The pressure is sought at which the Poisson's ratio of Mg2Sn (antifluorite) comes to 0.2372, within 0.0008. The Poisson's ratio is calculated with PBEsol in VASP. Runs can be made only at 0, 0.5, 1 and 1.5 GPa.

The first run is at 0 GPa and gives 0.2312.
The starting setting was at one end of the range, and it fell short. Hence only settings on the opposite side are left, and 0.5 GPa is tried next, giving 0.2376.
This is within the tolerance, and the search ends.
For exactly 0.2372, interpolation between runs points to about 0.469 GPa.